Locating a target longitudinal speed of sound among crystals of space group I-42d

We want to find, among 15 crystals of space group I-42d, one whose longitudinal speed of sound is 5.665 km/s to within 0.200 km/s. Each candidate is calculated in turn with MACE-MPA-0 in MACE 0.3.16. Earlier calculations give the mean nearest-neighbour distance for every candidate, as listed in the following table.

```
candidate  mean nearest-neighbour distance (Å)
AgGaS2                                  2.3818
InSn3                                   3.0628
B2SeC                                   1.7947
Zn2GeO4                                 1.8424
BeGeN2                                  1.8093
BePbN2                                  1.8985
Al2CS                                   2.0579
ZrS2                                    2.4357
MgTiN2                                  1.9809
SiO2                                    1.6251
CdSnSb2                                 2.8566
MgSnAs2                                 2.6412
AgBO2                                   1.7454
MgSiAs2                                 2.4483
MgGeAs2                                 2.5166
```

Since earlier results for crystals of space group I-42d show that a larger mean nearest-neighbour distance mostly goes with a lower longitudinal speed of sound, this trend serves as a guide in the search.

Starting with BePbN2, we obtain 5.440 km/s. That falls short, so a crystal with a smaller mean nearest-neighbour distance is next. For Zn2GeO4, with a mean nearest-neighbour distance of 1.8424 Å, we find 5.742 km/s. The result agrees with 5.665 km/s within the tolerance, so this is the crystal that was sought.